## Choosing the share of Sn replaced by Si for SnO2 (rutile) to reach a set density

The question here is at which share of Sn replaced by Si the density of SnO2 (rutile) reaches 4.172 g/cm³, within 0.100 g/cm³. We answer it with PBEsol calculations in GPAW. We were able to run the calculations at 0, 25, 50, 75 and 100 %, and at no other settings.

We begin at 50 %, which yields 5.814 g/cm³. The first value is too high. A run at 0 % is needed to establish the direction, and it gives 6.885 g/cm³. The last step went the wrong way, so the next run is at 75 %, on the other side. It gives 5.098 g/cm³. The change was in the right direction but too small, so we go on to 100 % and obtain 4.180 g/cm³. Since this matches the target of 4.172 g/cm³ within the tolerance, no further runs are needed.

The table below lists all runs described above, in the order in which they were made.

| share replaced (%) | density (g/cm³) |
|---|---|
| 50 | 5.814 |
| 0 | 6.885 |
| 75 | 5.098 |
| 100 | 4.180 |